How the volume per atom of Mo5B6 (Cmmm) responds to biaxial strain in the (010) plane

This search looks for the biaxial strain in the (010) plane that brings the volume per atom of Mo5B6 (Cmmm) to 10.091 Å³. A deviation of up to 0.020 Å³ is accepted. All runs use PBEsol in the unnamed code. Only the settings 0, +1, +2 and +3 % were available for the runs.

At 0 %, the calculation yields 9.727 Å³. The value obtained so far is too low. Since stretching a crystal usually gives it more volume, the search moves to +1 %. This run gives 9.850 Å³.

Fitting a straight line to the last two runs points to about +3.0 %. We take +3 % as the nearest option. The result is 10.098 Å³. The result falls within the tolerance. In total, the search took three runs.